We look for a crystal with an electron affinity of 2.73 eV, give or take 0.06 eV, among 9 films with (11-20) faces. The calculations use LAK in VASP 6.6.1 and are done for one candidate at a time. The structures were not relaxed with the same method: that step was done earlier with PBEsol. Before the search, we gather the band gap of each candidate from earlier calculations into a table.

| candidate | crystal structure | film | band gap (eV) |
|---|---|---|---|
| Al5Sb3As2(11-20) | – | 11 Å, As at the surface | 1.71 |
| Li4PCl(11-20) | R-3m | 10.5 Å | 1.64 |
| CdHgTeSe(11-20) | – | 9 Å, Se at the surface | 1.06 |
| Si(11-20) | P6_3/mmc | 7.6 Å, H-capped | 2.23 |
| AlGaPN(11-20) | P3m1 | 5.3 Å | 1.57 |
| CdHgTeS(11-20) | P3m1 | 8.7 Å | 1.44 |
| Y2ScAlO6(11-20) | P-6m2 | 7.0 Å | 3.67 |
| MgZnCd3Te5(11-20) | R3m | 6.8 Å | 2.11 |
| Al2Ga3Sb5(11-20) | R3m | 8.7 Å | 0.92 |

For films with (11-20) faces, earlier results suggest that the electron affinity tends to be smaller when the band gap is larger. We let this guide the search.

Starting with Al5Sb3As2(11-20), we find an electron affinity of 3.75 eV.

Since the value is too high, we look for a larger band gap. Si(11-20), at 2.23 eV, gives 2.96 eV.

This is too high, so we turn to a crystal with a larger band gap: Y2ScAlO6(11-20), with 3.67 eV. It gives 1.74 eV.

After three runs, the search ends without finding the crystal. The rule we followed and the values already computed point to a band gap somewhere between 2.23 eV and 3.67 eV. None of the remaining candidates lies in that window. Of all the results, that of Si(11-20) came closest, at 2.96 eV.